Among 14 crystals of three elements, the target is a mean nearest-neighbour distance of 2.697 Å to within 0.040 Å. Calculations use revTPSS in VASP 6.6.1 and treat one candidate at a time.

The mean atomic mass of each candidate, known beforehand, is listed here.

```
candidate	structure	mean atomic mass (u)
SiGeSn2	Pmm2	84.53
Sc2AlN3	P-3m1	26.49
CdAgSb	half-Heusler	114.01
ZrGeN2	P4/mmm	47.97
Fe2CoSn	F-43m	72.33
FeSbO3	R3m	45.12
GeSnO4	I4_1/a	42.56
NaSbSe2	Pmmn	75.67
Ge2SnO6	C2/c	40.00
Ni2SeS	P3m1	57.10
Nb4AlC3	P6_3/mmc	54.33
CdSnAs2	I-42d	95.24
GaIn2As3	P3m1	87.35
MnFe2Ni9	P-3m1	57.91
```

Among crystals of three elements, a higher mean atomic mass has mostly gone with a larger mean nearest-neighbour distance in earlier results, and the search uses this as a guide.

The search begins with FeSbO3, which gives 1.952 Å. To bring the value up, CdAgSb is chosen for its higher mean atomic mass of 114.01 u. It yields 2.842 Å. Linear estimate from the last two results: a mean atomic mass of about 102.79 u. Nearest remaining candidate: CdSnAs2 (95.24 u). Result: 2.637 Å. Based on the results so far and the search rule, the wanted crystal should have a mean atomic mass between 95.24 u and 114.01 u. None of the untried candidates lies in this range. The closest result was that of CdSnAs2, at 2.637 Å.